This search goes through 14 crystals that contain carbon to find one with a Fermi velocity of 6.28 ×10⁵ m/s, within 0.20 ×10⁵ m/s. The Fermi velocity is calculated for one candidate at a time, using LDA in ABINIT 10.8.3. For each candidate the mean atomic mass is already available:

| candidate | mean atomic mass (u) |
|---|---|
| CrC (WC type) | 32 |
| MoC (WC type) | 54 |
| TaNbC2 (P-6m2) | 74 |
| HfTaC2 (P4/mmm) | 96 |
| VC (NiAs type) | 31 |
| ZrVC2 (P4/mmm) | 42 |
| Zr2PC (R-3m) | 56 |
| ZrMoC2 (P-6m2) | 53 |
| TiTaC2 (P4/mmm) | 63 |
| VC (WC type) | 31 |
| VMoC2 (P-3m1) | 43 |
| HfNbC2 (P4/mmm) | 74 |
| TaNbC2 (R-3m) | 74 |
| HfMoC2 (P-3m1) | 75 |

For crystals that contain carbon, earlier results suggest that the mean atomic mass and the Fermi velocity tend to rise together: a higher mean atomic mass mostly means a higher Fermi velocity. That guides which candidate to try.

The first candidate, TaNbC2 (R-3m), gives 7.50 ×10⁵ m/s. Too high, so the next candidate should have a lower mean atomic mass. We take TiTaC2 (63 u) and get 7.05 ×10⁵ m/s. From the last two results, a straight line suggests a mean atomic mass of about 44 u. Among the remaining crystals, VMoC2 with 43 u is closest. It gives 3.18 ×10⁵ m/s. A linear estimate from the last two results points to a mean atomic mass of roughly 59 u. The closest remaining candidate is Zr2PC, at 56 u, which gives 6.23 ×10⁵ m/s. So this crystal matches within the tolerance, and the search stops here.